Among 11 crystals that contain gallium, one with a minimum direct gap of 0.44 eV, within 0.10 eV, is sought. The minimum direct gap is calculated for one candidate at a time at the vdW-DF-C09 level with SIESTA 5.4.2. The crystal structures were not relaxed in these calculations but taken from a prior relaxation with PBEsol. The candidates are listed below together with their known mean atomic masses.

| candidate | structure | mean atomic mass (u) |
|---|---|---|
| Al5GaN6 | P31m | 24 |
| GaInN2 | I-42d | 53 |
| AlGa2SbAs2 | Pmn2_1 | 73 |
| AlGaB2N4 | R3m | 22 |
| Al5GaP6 | P31m | 33 |
| Li3Al2GaO6 | C2/m | 20 |
| Ga5In3N8 | Pm | 50 |
| Ba3GaN3 | P6_3/m | 75 |
| GaInO3 | R-3 | 47 |
| Al2Ga4SbP5 | Cm | 51 |
| Y2ScAlGaN5 | Cm | 39 |

For crystals that contain gallium, it is known from earlier results that the minimum direct gap is mostly smaller where the mean atomic mass is higher. This relation is applied when candidates are chosen.

A value of 1.82 eV is obtained for GaInO3, the first candidate. Since this result is too high, a crystal with a higher mean atomic mass is selected next: GaInN2, with 53 u, which gives 0.51 eV. With this value, the target of 0.44 eV is reached, and this crystal was taken as the answer after two runs.